Target: an electron affinity of 3.60 eV, within 0.07 eV, among 9 films that contain sulfur. Method: PBEsol in GPAW 26.7.0 with local orbitals, one candidate per run. The structures used here had been relaxed beforehand with a different method, r2SCAN.

For each candidate, the table lists the band gap obtained in earlier calculations.

<table>
<tr><th>candidate</th><th>crystal structure</th><th>film</th><th>band gap (eV)</th></tr>
<tr><td>Cd3SeS2(010)</td><td>Imm2</td><td>12.6 Å</td><td>1.231</td></tr>
<tr><td>CdS(10-10)</td><td>wurtzite</td><td>10.7 Å</td><td>1.440</td></tr>
<tr><td>Cd2SeS(100)</td><td>Pmn2_1</td><td>6.3 Å</td><td>1.638</td></tr>
<tr><td>HfTiS4(010)</td><td>Cmmm</td><td>8.4 Å</td><td>0.270</td></tr>
<tr><td>BaMoS4(001)</td><td>I4_1/a</td><td>16.2 Å</td><td>1.050</td></tr>
<tr><td>ZrHfS4(100)</td><td>I-4m2</td><td>10.1 Å</td><td>0.801</td></tr>
<tr><td>Pb3Se2S(11-20)</td><td>P-3m1</td><td>4.3 Å</td><td>1.550</td></tr>
<tr><td>ZnGa2S4(101)</td><td>I-42m</td><td>14.0 Å</td><td>1.912</td></tr>
<tr><td>Zn2BeS3(11-20)</td><td>P3m1</td><td>5.5 Å</td><td>2.613</td></tr>
</table>

A guide for the search comes from earlier results for films that contain sulfur. Within this group, a larger band gap mostly goes with a smaller electron affinity.

Candidate 1 is Cd3SeS2(010), giving 4.62 eV. The value is too high, so the search turns to a larger band gap: Cd2SeS(100), at 1.638 eV, gives 4.16 eV. A linear estimate from the last two results places the target near a band gap of 2.133 eV. The closest remaining candidate is ZnGa2S4(101), with 1.912 eV, which yields 4.33 eV. With ZnGa2S4(101) the value moved away from the target, contrary to the rule of thumb. The band gap evidently does not decide everything, and the search goes on. Because the last result exceeds the target, Zn2BeS3(11-20) is taken next for its larger band gap of 2.613 eV. Its result is 3.64 eV. This value satisfies the tolerance, and the search among the crystals stops with this one.